At which share of Mg replaced by Be does Mg2C (antifluorite) have a mean nearest-neighbour distance of 2.13 Å? We accept a deviation of 0.02 Å. The calculations use HSE06 in the unnamed plane-wave code. You can run the calculation at 0, 25, 50, 87.5 and 100 %, but at no other setting.

Run 1 is at 0 %. We get 2.34 Å.

Our first run took an end setting. The value came out too high. So we can only move in one direction. We try 25 % and get 2.25 Å.

A straight line through the last two runs reaches the target at about 58 %. The nearest available setting is 50 %. It gives 2.12 Å.

This lies within the tolerance. The search took three runs.